**A crystal with a specified formation energy from among crystals that contain titanium**

Calculations with UPET at the PET-OMAD-S level were carried out candidate by candidate to find which of 11 crystals that contain titanium has a formation energy of -1.94 eV/atom within 0.05 eV/atom. The volume per atom of each candidate is known from earlier calculations and is listed in the following table.

<table>
<tr><th>candidate</th><th>volume per atom (Å³)</th></tr>
<tr><td>Ti2Nb2C3N (I4/mmm)</td><td>10.4</td></tr>
<tr><td>Ti2Al5W (P4/mmm)</td><td>15.4</td></tr>
<tr><td>BaTiAg2Sb4 (P4mm)</td><td>24.8</td></tr>
<tr><td>Ti2Nb2CN3 (P4mm)</td><td>10.1</td></tr>
<tr><td>TiTa2NbGe4 (I-4m2)</td><td>17.4</td></tr>
<tr><td>ZrTiSi2Ge2 (F222)</td><td>15.9</td></tr>
<tr><td>Ti3SiS8 (R-3m)</td><td>18.4</td></tr>
<tr><td>TiPN3 (Amm2)</td><td>12.7</td></tr>
<tr><td>ZrTi3N4 (C2/m)</td><td>9.9</td></tr>
<tr><td>HfTi2PbS6 (P4/mmm)</td><td>19.4</td></tr>
<tr><td>TiW2Si3 (Cm)</td><td>14.3</td></tr>
</table>

Earlier results for crystals that contain titanium show that those with a larger volume per atom mostly have a higher formation energy. This guides the choice among the candidates.

For the first candidate, Ti2Nb2C3N, the calculation gives -1.01 eV/atom. Being too high, this led us to a candidate with a smaller volume per atom, namely ZrTi3N4 (9.9 Å³), for which the calculation gives -1.93 eV/atom. Since this lies within the tolerance, this crystal is the one that was looked for, and two runs were needed in all.